For BaTiO3 (Amm2), the biaxial strain in the (001) plane that gives an in-plane stress of 6.7 GPa, within 0.7 GPa, is sought with PBE calculations in GPAW. Runs can be made at -2.4, -1.2, +1.2 and +2.4 % and at no other settings.

A first calculation at -2.4 % yields -8.2 GPa. The current value is too low. As more stretching needs more tensile stress, the search steps to +1.2 % and obtains 3.5 GPa. The last two runs, joined by a straight line, point to about +2.2 %. +2.4 % is the closest available and gives 6.5 GPa. That meets the target of 6.7 GPa within tolerance. The search stops here, after three runs.